# A target transverse speed of sound among crystals of space group Pm-3m

Among 12 crystals of space group Pm-3m, one with a transverse speed of sound of 2.66 km/s is sought, within 0.10 km/s. The transverse speed of sound comes from PET-OMAD-S runs in UPET, one candidate after the other. Earlier calculations give the mean nearest-neighbour distance of each candidate:

```
candidate	mean nearest-neighbour distance (Å)
Na3LiBr4	2.9130
Rb3AgCl4	3.1381
Zr3TiN4	2.2409
Y3ScSb4	3.0256
Na8SO3	2.4892
Ca3TlN	2.6397
Ba3MgS4	3.0817
Ba3PbSe4	3.2302
Sc4SeS3	2.6063
Cs3RbH4	3.0879
Y3TiN4	2.3556
K4HF3	2.6779
```

Earlier results for crystals of space group Pm-3m show that those with a larger mean nearest-neighbour distance mostly have a lower transverse speed of sound. This guides the choice of candidate. Starting with Ba3PbSe4 gives 1.89 km/s. The last result is too low. A smaller mean nearest-neighbour distance points to Y3ScSb4 (3.0256 Å), which gives 2.40 km/s. Linear estimate: a mean nearest-neighbour distance of about 2.9213 Å. Nearest remaining candidate: Na3LiBr4, at 2.9130 Å. Result: 2.00 km/s. Na3LiBr4 goes against the rule of thumb: its result lies further from the target. The mean nearest-neighbour distance alone does not decide. The search goes on. Since the value is too low, K4HF3 is tried next for its smaller mean nearest-neighbour distance of 2.6779 Å. It gives 2.61 km/s. K4HF3 meets the target with 2.61 km/s, after four runs.